Selecting a crystal from films that contain tin by its surface energy

Which of 11 films that contain tin has a surface energy of 0.549 J/m², within 0.060 J/m²? The surface energy is calculated for one candidate at a time with PBE in VASP 6.6.1.

For each candidate, the mean nearest-neighbour distance is already known from previous calculations and is listed below.

\begin{tabular}{lrrr}
\hline
candidate & crystal structure & film & mean nearest-neighbour distance (Å) \\
\hline
Cu3AuSn4(10-10) & P-3m1 & 3.7 Å & 2.6141 \\
Mg3SnPb2Se6(010) & C2/m & 6.2 Å & 2.7440 \\
CuAuSn8(010) & C222 & 5.9 Å & 2.7648 \\
Sn2Sb2Se5(010) & Cm & 8.9 Å & 2.7479 \\
Cu2AuPdSn2(100) & I4mm & 8.0 Å & 2.6545 \\
HfSnO4(010) & Cmmm & 10.3 Å & 2.0350 \\
ZrHfNi2Sn2(11-20) & R3m & 6.5 Å & 2.5924 \\
InAu2SnSb2(11-20) & R3m & 7.3 Å & 2.8467 \\
Ni3Cu2Sn2(001) & C2/m & 14.5 Å & 2.4588 \\
CdSnSbP(11-20) & R3m & 8.7 Å & 2.5917 \\
Ti2SnC(11-20) & P6\_3/mmc & 6.3 Å & 2.2552 \\
\hline
\end{tabular}

In earlier results for films that contain tin, the surface energy mostly falls as the mean nearest-neighbour distance rises, so that a larger mean nearest-neighbour distance goes with a lower surface energy. The candidates are chosen accordingly.

The first calculation is for HfSnO4(010). Its surface energy comes out as 1.214 J/m².

Because the value is too high, the search turns to Ni3Cu2Sn2(001), which has a larger mean nearest-neighbour distance (2.4588 Å). The calculation gives 1.036 J/m².

Since the value is too high, a candidate with a larger mean nearest-neighbour distance is chosen next. This is Cu2AuPdSn2(100), whose mean nearest-neighbour distance is 2.6545 Å, and its result is 0.830 J/m².

To bring the value down, the next candidate should have a larger mean nearest-neighbour distance. The choice is CuAuSn8(010), at 2.7648 Å, which gives 0.270 J/m².

The last two results, joined by a straight line, meet the target at a mean nearest-neighbour distance of about 2.7098 Å. Of the remaining crystals, Mg3SnPb2Se6(010) (2.7440 Å) is closest. It gives 0.520 J/m².

This value matches 0.549 J/m² within the tolerance, so this crystal is the one that was looked for.